# Which of the crystals that contain phosphorus has the band gap we need

The question was which of these 10 crystals that contain phosphorus reaches a band gap of 0.50 eV, give or take 0.04 eV. I worked through them one by one with r2SCAN in GPAW 26.7.0. Before these calculations I had relaxed the crystal structures with PBE. Here are the candidates with their mean atomic mass, which I had beforehand:

```
candidate,mean atomic mass (u)
Ga3In3AsP5 (P3m1),65
Al2GaIn2As4P (Cm),68
In2BSb2P (P3m1),86
Ga4Sb2AsP (Cm),79
TaNbAsP (Pmm2),95
AlBP2 (P-4m2),25
Ga2PN (P3m1),46
Al4Ga3As6P (Cm),57
CeFeIrP2 (I-4m2),90
B3SbAsP (P3m1),43
```

From what we already know about crystals that contain phosphorus, a smaller band gap usually comes with a higher mean atomic mass. That guided the next pick. First up was Al4Ga3As6P, at 1.71 eV. The result exceeded the target, and a candidate with a higher mean atomic mass was chosen, CeFeIrP2 at 90 u. This gave 0.00 eV. The last two points, on a straight line, suggest a mean atomic mass of about 80 u. Among those left, Ga4Sb2AsP is nearest with 79 u. It came out at 0.00 eV. That was too low. I tried Ga3In3AsP5 next, with a mean atomic mass of 65 u, which is lower, and found 0.48 eV. So this one fits, and I did not need to look further.